# Screening crystals of space group P4mm that contain selenium for a target density

We search 12 crystals of space group P4mm that contain selenium for one with a density of 4.51 g/cm³ (to within 0.20 g/cm³), calculating candidates one by one with PBEsol in GPAW. The table below gives the known mean atomic mass of every candidate.

| candidate | mean atomic mass (u) |
|---|---|
| GaAuTeSe | 118 |
| SrHfSe3 | 101 |
| Ca2TeSe | 72 |
| Ge2Sn2Te2SeS | 94 |
| Na2Zn2SeC | 45 |
| AlAuTeSe | 108 |
| NaGaTeSe | 75 |
| Rb2Li2SeS | 49 |
| ZnSn2Pb3Se6 | 117 |
| Zn3Se2 | 71 |
| GaInTeSe | 98 |
| InAuTeSe | 130 |

Earlier results for crystals of space group P4mm that contain selenium show that those with a higher mean atomic mass mostly have a higher density, which guides our choice among them.

The first result, for GaAuTeSe, is 9.01 g/cm³. To bring the value down, the search moves to a lower mean atomic mass and takes Rb2Li2SeS (49 u), which gives 3.36 g/cm³. A linear estimate from the last two points suggests a mean atomic mass near 63 u. Of those left, Zn3Se2, at 71 u, comes closest and yields 4.41 g/cm³. The search ends here, since this crystal is the one that matches 4.51 g/cm³.